## Search for a target refractive index at 589 nm among crystals that contain calcium

Calculations with PBEsol in GPAW 26.7.0 are used to find which of 9 crystals that contain calcium has a refractive index at 589 nm of 1.7 to within 0.1, treating one candidate at a time. For each candidate, the band gap has already been calculated. The values are as follows.

\begin{tabular}{lrr}
\hline
candidate & structure & band gap (eV) \\
\hline
CaAg2SiS4 & I222 & 0.36 \\
Ca4H3F5 & P-43m & 4.70 \\
CaAu2SiS4 & I222 & 0.88 \\
Ca3SiO & Pm-3m & 0.00 \\
CaWSe4 & I4\_1/a & 0.30 \\
CaHF & half-Heusler & 4.54 \\
CaMg2AsN & P4/mmm & 0.00 \\
Ca2Cu2AsP & P-6m2 & 0.00 \\
CaNbVO6 & Cm & 2.57 \\
\hline
\end{tabular}

Earlier results show a trend for crystals that contain calcium: those with a larger band gap mostly have a lower refractive index at 589 nm. Candidates are chosen with this in mind. The first calculation concerns CaNbVO6. Its refractive index at 589 nm comes out at 2.5. Since the value exceeds the target, the next candidate should have a larger band gap. The calculation for CaHF, whose band gap is 4.54 eV, gives 1.8. The crystal thus meets the target of 1.7, and the search concludes.